At which share of O replaced by S does InCuO2 (R-3m) reach a lattice parameter a of 3.3678 Å, within 0.0030 Å? PBEsol calculations in the unnamed code answer this. The search is restricted to the settings 0, 3.12, 6.25 and 12.5 %.

A first run at 0 % yields 3.3088 Å. With the extreme setting the value is too low, which leaves settings on one side only. 6.25 % comes next and gives 3.3404 Å. The last two runs, joined by a straight line, point to about 11.7 %. At 12.5 %, the closest available, the result is 3.3683 Å. The target of 3.3678 Å is met within the tolerance, and the search stops here.

The runs are listed below in the order in which they were made.

```
share replaced (%)   a (Å)
0                   3.3088
6.25                3.3404
12.5                3.3683
```